Selecting among crystals of the CsCl type by Debye temperature

To find which of 14 crystals of the CsCl type has a Debye temperature of 319.63 K within 10.00 K, candidates are calculated singly with PET-OMat-S in UPET. For each candidate, the volume per atom is known from earlier calculations:

| candidate | volume per atom (Å³) |
|---|---|
| MgAu | 18.043 |
| ZrCu | 17.399 |
| FeRu | 12.958 |
| VMn | 11.853 |
| LaAg | 28.192 |
| ScRu | 16.561 |
| TiRu | 14.620 |
| YAu | 23.399 |
| CaAg | 25.755 |
| YCu | 20.908 |
| AlFe | 11.883 |
| ZrRu | 17.496 |
| TiFe | 12.884 |
| YAg | 24.202 |

For crystals of the CsCl type, earlier results link the volume per atom to the Debye temperature: where the volume per atom is larger, the Debye temperature is mostly lower. The choice of candidates follows this.

CaAg comes first and gives a Debye temperature of 193.77 K. With the value too low, the next candidate is YCu, with a smaller volume per atom (20.908 Å³). It yields 284.11 K. A straight line through the last two results puts the target at a volume per atom of about 19.002 Å³. MgAu comes nearest among those left, at 18.043 Å³, and gives 227.19 K. With MgAu, the result moves the wrong way despite the rule of thumb, so the volume per atom does not explain everything. The search proceeds. With the value too low, the next candidate is TiRu, with a smaller volume per atom (14.620 Å³). It yields 485.61 K. By a straight line through the two latest results, the target lies near a volume per atom of 16.819 Å³. The nearest remaining candidate is ScRu, with 16.561 Å³, which gives 323.58 K. This is the crystal that was looked for, and the search ends.